The question is which of 15 films with (001) faces has an ionisation energy of 4.924 eV, within 0.100 eV. The ionisation energy is calculated with PBE in CP2K, one candidate at a time. The structures used here were relaxed beforehand with PBEsol. The band gap for each candidate, from earlier calculations:

| candidate | crystal structure | film | band gap (eV) |
|---|---|---|---|
| TaNO(001) | P2_1/c | 7.7 Å | 1.936 |
| TiSiO4(001) | P2/c | 8.9 Å | 1.651 |
| SnF2(001) | P4_12_12 | 8.2 Å | 3.736 |
| Ir2SbAsS2(001) | P2_1 | 5.9 Å | 0.428 |
| Na3PSeS3(001) | – | 14 Å, Se at the surface | 2.179 |
| SrHfO3(001) | Pnma | 11.5 Å | 3.813 |
| CaF2(001) | Pnma | 7.0 Å | 6.875 |
| MgSnS2(001) | – | 10 Å, Sn at the surface | 0.693 |
| MoPbO4(001) | I4_1/a | 9.0 Å | 2.437 |
| MgTa2O6(001) | P4_2/mnm | 13.8 Å | 2.743 |
| LiScTe4(001) | P2_1/c | 3.5 Å | 0.148 |
| MgTi2O5(001) | Cmcm | 10.0 Å | 2.211 |
| ZnP2(001) | P4_32_12 | 13.8 Å | 1.486 |
| NbAlO4(001) | C2/m | 18.5 Å | 3.247 |
| HfO2(001) | P2_1/c | 5.2 Å | 4.189 |

The choice of candidates rests on earlier results for films with (001) faces: those with a larger band gap mostly have a higher ionisation energy. I started with MoPbO4(001). Its ionisation energy comes out as 6.935 eV. Above the target. LiScTe4(001) has a smaller band gap, 0.148 eV, and gives 4.707 eV. A linear estimate through the last two results puts the band gap at about 0.371 eV. The nearest remaining crystal, Ir2SbAsS2(001) at 0.428 eV, gives 4.867 eV. This is the crystal in question. The search is finished after three runs.